# Which share of Al replaced by Sc gives AlN (P4_2/mnm) the mean nearest-neighbour distance we want?

At which share of Al replaced by Sc does the mean nearest-neighbour distance of AlN (P4_2/mnm) reach 1.875 Å, within 0.010 Å? I answer this with optPBE-vdW calculations in VASP 6.6.1. Runs are available at 0, 25, 50, 75 and 100 % and at no other setting.

Starting at 50 %, I obtain 1.954 Å. Since the result is too high and one run shows no direction, I add a run at 100 %. It gives 2.105 Å. The linear estimate from the last two runs is about 24 %. I use 25 %, the nearest available setting, which gives 1.913 Å. I fit a straight line to the last two runs and read off about 10 %. The run at 0 %, the nearest available setting, gives 1.878 Å. The result lies within the tolerance, so I am done after four runs.